Here's the question. We have 11 films with (110) faces. Which one has an electron affinity of 4.952 eV, within 0.090 eV? We calculate the electron affinity with HSE06@PBE in GPAW 26.7.0, one candidate at a time. The structures weren't relaxed with the same method. That was done beforehand with PBEsol.

Each candidate has a known band gap from earlier calculations. They are listed below.

```
candidate     crystal structure                     film  band gap (eV)
Si(110)                    C2/m          6.5 Å, H-capped          2.803
CdTe(110)           zinc blende                   13.8 Å          1.960
HgTe(110)                     –  12 Å, Te at the surface          0.984
SnSeS(110)                    –    8 Å, S at the surface          1.478
BaCaTe2(110)                  –  10 Å, Ca at the surface          2.434
Cs2SiF6(110)              Fm-3m                   12.5 Å          8.588
ZrSnS4(110)                Imma                   10.3 Å          1.990
ZnCl2(110)                I-42d                    5.8 Å          5.801
BP(110)             zinc blende                   11.2 Å          1.000
ZrSiO4(110)               F-43m                    5.8 Å          3.051
SnS2(110)                 I-42d                    8.1 Å          2.702
```

Earlier results for films with (110) faces show a pattern. Those with a larger band gap mostly have a smaller electron affinity. We use that to pick the next candidate. First candidate: ZrSiO4(110). Result: 3.627 eV. Below target. Next is BP(110), whose band gap is smaller, at 1.000 eV. We get 4.971 eV. That is within the tolerance of the target. So we have found it, after two runs.